Question: at which strain along [110] under uniaxial stress does the mean nearest-neighbour distance of SrBrF (P4/nmm) reach 2.7693 Å, within 0.0020 Å? Answered by calculations with PBE in SIESTA 5.4.2. The admissible settings are -3, -2, -1 and 0 %, and no others.

First run, at 0 %: 2.7903 Å. The value is too high. Given that stretching a crystal usually moves its atoms apart, the appropriate next setting is -1 %. The run with -1 % gives 2.7796 Å. A straight line through the last two runs reaches the target at about -2.0 %. The nearest available setting is -2 %, which gives 2.7693 Å. This is close enough to the target, and the search ends here after three runs.